The goal is a crystal with a volume per atom of 13.5 Å³. A deviation of up to 0.2 Å³ is accepted. There are 8 crystals of space group P6_3/mmc that contain vanadium to choose from. We calculate them one by one with PBEsol in the unnamed code.

For all candidates, the mean atomic mass is known in advance. It is given below.

| candidate | mean atomic mass (u) |
|---|---|
| V2AlC | 35 |
| V2AsC | 47 |
| VIr3 | 157 |
| ZrV2 | 64 |
| V | 51 |
| VI3 | 108 |
| AlV4C3 | 33 |
| V2GeC | 47 |

Earlier work on crystals of space group P6_3/mmc that contain vanadium shows a trend. A higher mean atomic mass mostly comes with a larger volume per atom. The next candidate is chosen with this in mind. We start with VI3. The calculated volume per atom is 40.6 Å³. The value exceeds the target. A lower mean atomic mass is called for. V2AlC has 35 u and gives 11.7 Å³. This lies below the target. We therefore try V2GeC, whose mean atomic mass is higher, at 47 u. Its result is 11.5 Å³. For V2GeC, the value moved away from the target, contrary to the rule of thumb. The mean atomic mass alone does not decide the result. We continue. Since the result is too low, V comes next. Its mean atomic mass of 51 u is higher. The calculation gives 13.4 Å³. This meets the target of 13.5 Å³, so the search ends here.